The question here concerns GaAlN2 (P3m1): for what strain along [0001] under uniaxial stress is its density equal to 4.649 g/cm³, within 0.007 g/cm³? I address it with SCAN, as implemented in GPAW. The available data are limited to the settings -2.4, -1.2, 0, +1.2 and +2.4 %.

I started the search at 0 %, where the value comes out as 4.682 g/cm³. It is known that stretching a crystal usually lowers its density. With the current value too high, this points me towards +2.4 %, where the result is 4.612 g/cm³. Drawing a straight line through the two most recent points, I expect the target at about +1.1 %. The nearest setting I can use is +1.2 %, giving 4.648 g/cm³. With this result inside the tolerance, no further runs are needed. The search took three runs.